Target: density equal to 9.92 g/cm³ within 0.20 g/cm³, among 10 crystals of space group P6_3/mmc. Method PET-OMat-S, code UPET 0.3.1, one candidate per run. Mean atomic mass is available for all candidates beforehand:

| candidate | mean atomic mass (u) |
|---|---|
| Ti2GeC | 45.09 |
| LiVF3 | 22.98 |
| Zr2AgC | 75.58 |
| CoSi | 43.51 |
| BaTiS3 | 56.28 |
| AlInS3 | 47.60 |
| Ag | 107.87 |
| Na2LiSn | 42.91 |
| NbP | 61.94 |
| LiAl3 | 21.97 |

In crystals of space group P6_3/mmc, the mean atomic mass and density have mostly moved together in earlier results: a higher mean atomic mass, a higher density. That is used to pick the next candidate.

First candidate: Na2LiSn, with a density of 2.61 g/cm³. Since the value is too low, a higher mean atomic mass is needed. Zr2AgC, with 75.58 u, gives 7.20 g/cm³. Too low. Moving to a higher mean atomic mass, I ran Ag (mean atomic mass 107.87 u) and got 10.04 g/cm³. Ag is on target at 10.04 g/cm³. That took three runs.